We seek the thickness of a film with (11-20) faces that brings the work function of ThPb (R-3m) to 3.165 eV, within 0.001 eV, using r2SCAN calculations in VASP. The admissible settings are 3.5, 5.2, 7 and 8.7 Å, and no others.

The first run is at 5.2 Å and gives 3.236 eV. The result exceeds the target. To find the direction, a second run is made at 3.5 Å, giving 3.293 eV. The step moved away from the target. Reversing, to 7 Å, gives 3.168 eV. Since the last step did not go far enough, the next run is further on, at 8.7 Å. Result: 3.165 eV. This is within the tolerance, and the search ends.